Task: find the pressure at which the volume per atom of Si5Ge2Sn2C (Imm2) reaches 20.465 Å³ within 0.060 Å³, using PBEsol calculations in the unnamed plane-wave code. The available settings are 0, 1.5, 3 and 6 GPa, and no others.

At 0 GPa: 20.787 Å³. Value too high. Since pressure lowers the volume per atom, next: 3 GPa, giving 20.100 Å³. The last two runs, joined by a straight line, point to about 1.4 GPa. At 1.5 GPa, the closest available, the result is 20.428 Å³. The target of 20.465 Å³ is met within the tolerance, and the search stops here.